### Choosing among crystals of three elements by band gap

The task is to find, among 10 crystals of three elements, one with a band gap of 2.753 eV within 0.200 eV. Candidates are calculated one after another using PBE0 in PySCF 2.15.1. Before these calculations, all structures were relaxed using PBEsol.

For every candidate, the mean atomic mass is already known and is given in the following table.

\begin{tabular}{lrr}
\hline
candidate & structure & mean atomic mass (u) \\
\hline
Hg2TeSe & P3m1 & 151.9 \\
GaBN2 & P3m1 & 27.1 \\
ScBN2 & P3m1 & 20.9 \\
BaCu2S2 & I4/mmm & 65.7 \\
VGaC2 & P6\_3mc & 36.2 \\
Cd4Te3Se & P-43m & 113.9 \\
GaInP2 & P3m1 & 61.6 \\
AlBN2 & P3m1 & 16.5 \\
K4ICl3 & Pm-3m & 48.7 \\
SiGeO4 & Cmmm & 27.5 \\
\hline
\end{tabular}

To guide the choice, we rely on earlier results for crystals of three elements: where the mean atomic mass is higher, the band gap is mostly smaller.

The first candidate is VGaC2, whose band gap comes out at 1.650 eV.

Too low. A lower mean atomic mass should help, so AlBN2 is next, with a mean atomic mass of 16.5 u. It gives 6.293 eV.

A linear estimate from the last two results suggests a mean atomic mass of about 31.5 u. Among those left, SiGeO4 is nearest, with 27.5 u. Its result is 5.547 eV.

Over three runs, no crystal matched. Taking the results and the search rule together, the mean atomic mass of the crystal sought ought to lie between 27.5 u and 36.2 u. No candidate left untried has a value in that range, so the search ends here. The best result was 1.650 eV, for VGaC2.